Identification of a crystal with a given Debye temperature among crystals of three elements

The aim was to identify, among 11 crystals of three elements, a crystal whose Debye temperature equals 233 K to within 10 K. Calculations at the PET-OMat-S+D3(BJ) level were run with UPET 0.3.1 for one candidate at a time. The table below gives the volume per atom of each candidate, as obtained in earlier calculations.

| candidate | structure | volume per atom (Å³) |
|---|---|---|
| In4Sb3P | P-43m | 32.557 |
| LaYCl6 | P-6 | 24.633 |
| GaAl3As4 | P-43m | 22.821 |
| MgMnTe2 | Pmn2_1 | 31.805 |
| GaIn2Sb3 | I-4m2 | 32.890 |
| Al3As2P | P3m1 | 21.893 |
| CaLiSb | P4/nmm | 23.703 |
| Ga2AsP | Pmn2_1 | 21.499 |
| LiInC | half-Heusler | 12.832 |
| Ga2InN3 | P3m1 | 12.890 |
| CdHgS2 | P3m1 | 25.598 |

For crystals of three elements, it was found earlier that the Debye temperature is mostly lower where the volume per atom is larger. This trend is used in selecting candidates. The first candidate was GaAl3As4, for which a Debye temperature of 363 K was obtained. The value exceeds the target. Accordingly, MgMnTe2, whose volume per atom is larger at 31.805 Å³, was calculated next and yielded 160 K. Since the last result was too low, a candidate with a smaller volume per atom was taken. For CdHgS2 (25.598 Å³), 180 K was obtained. The value falls short of the target. Accordingly, CaLiSb, whose volume per atom is smaller at 23.703 Å³, was calculated next and yielded 319 K. A linear estimate from the last two results placed the target at a volume per atom of about 24.875 Å³. The nearest candidate left was LaYCl6 (24.633 Å³), which gave 265 K. The search was ended without a match. From the results obtained so far and the rule by which the search was guided, the volume per atom of the wanted crystal is expected to lie between 24.633 Å³ and 25.598 Å³, but none of the untried candidates falls in that interval. The closest result was obtained for LaYCl6, with 265 K.